### Finding the strain along [010] under uniaxial stress that gives MgSiO3 (Cmcm) a chosen band gap

The question is at which strain along [010] under uniaxial stress the band gap of MgSiO3 (Cmcm) reaches 5.92 eV, within 0.01 eV. Calculations with r2SCAN in the unnamed plane-wave code answer it. The available runs are limited to -1, 0, +1 and +2 %.

The search starts at +2 %. This gives 5.81 eV. The opening run used the extreme setting at one end. Its result was too low. So the search moves inward to +1 %. This gives 5.92 eV. This meets the target of 5.92 eV within the tolerance. The search is complete.